We have 10 crystals of space group P4/mmm to choose from. We want one with a formation energy of −1.97 eV/atom, give or take 0.10 eV/atom. Each candidate is calculated in turn with LDA in the unnamed plane-wave code.

We do not need to calculate the mean atomic mass. It is known for all candidates:

```
candidate    mean atomic mass (u)
Sr2RuPbO6                    58.0
In5Sb4As                    113.6
Ga5Sb4As                     91.1
Al5Sb4As                     69.7
Sr2ZrHfO6                    54.1
ZnNiCu2                      62.8
Ca2TiRuO6                    32.5
Al8Co3Ni4Rh                  45.6
Rb2TaNbO6                    54.1
ZrTiN2                       41.8
```

To choose, we use what earlier results show for crystals of space group P4/mmm. Those with a higher mean atomic mass mostly have a higher formation energy as well.

First candidate: Sr2ZrHfO6. Its formation energy is −3.63 eV/atom. This is too low, so we go to a crystal with a higher mean atomic mass. That is Ga5Sb4As, with 91.1 u. Its result is 0.14 eV/atom. A linear estimate through the last two points gives a mean atomic mass of about 70.4 u. Among the remaining crystals, Al5Sb4As is nearest (69.7 u). We get 0.15 eV/atom. This is further from the target than before, even though Al5Sb4As was chosen by the rule of thumb. Clearly the mean atomic mass is not the only thing that matters. We keep going. We are above the target. So we look for a lower mean atomic mass. Sr2RuPbO6, at 58.0 u, gives −1.95 eV/atom. This is the crystal we were looking for.